I looked for a crystal among 13 films with (110) faces whose ionisation energy is 6.30 eV, allowing 0.10 eV either way, using PBEsol in the unnamed code on one candidate at a time.

Below is the mean nearest-neighbour distance of each candidate, taken from earlier calculations.

| candidate | crystal structure | film | mean nearest-neighbour distance (Å) |
|---|---|---|---|
| AlSb(110) | zinc blende | 8.7 Å | 2.65 |
| SrGeF6(110) | Fm-3m | 8.9 Å | 1.88 |
| SiS2(110) | I-42d | 11.7 Å | 2.09 |
| CdS(110) | zinc blende | 6.2 Å | 2.47 |
| Hf2InPt2Sb(110) | I-42d | 4.5 Å | 2.62 |
| Sr2MgSb2(110) | Cmc2_1 | 9.2 Å | 2.95 |
| MgSe(110) | rock salt | 9.7 Å | 2.64 |
| Ag2O3(110) | Fdd2 | 16.2 Å | 1.98 |
| Cd2Ge2As3N(110) | – | 8 Å, N at the surface | 2.21 |
| CuBSe2(110) | I-42d | 5.6 Å | 2.08 |
| LiCl(110) | rock salt | 19.7 Å | 2.47 |
| In2SbAs(110) | I-42d | 6.7 Å | 2.68 |
| Mg2SbN3(110) | Cmc2_1 | 15.4 Å | 1.99 |

Earlier results for films with (110) faces show that those with a larger mean nearest-neighbour distance mostly have a lower ionisation energy. I use this to guide the choice. My first calculation is for Cd2Ge2As3N(110). The result is 4.97 eV. That is too low, so I take a crystal with a smaller mean nearest-neighbour distance: SrGeF6(110), with 1.88 Å. It gives 7.75 eV. The last two results define a straight line that reaches the target at a mean nearest-neighbour distance of about 2.05 Å. Of the candidates not yet calculated, CuBSe2(110) (2.08 Å) is closest, and its result is 5.45 eV. Drawing a straight line through the two most recent results, the target corresponds to a mean nearest-neighbour distance of roughly 2.01 Å. Of the candidates left, Mg2SbN3(110) (1.99 Å) is nearest, and its result is 5.51 eV. Too low, so I move to a smaller mean nearest-neighbour distance and pick Ag2O3(110) (1.98 Å). The result is 6.24 eV. I stopped here, since this crystal fits the target of 6.30 eV.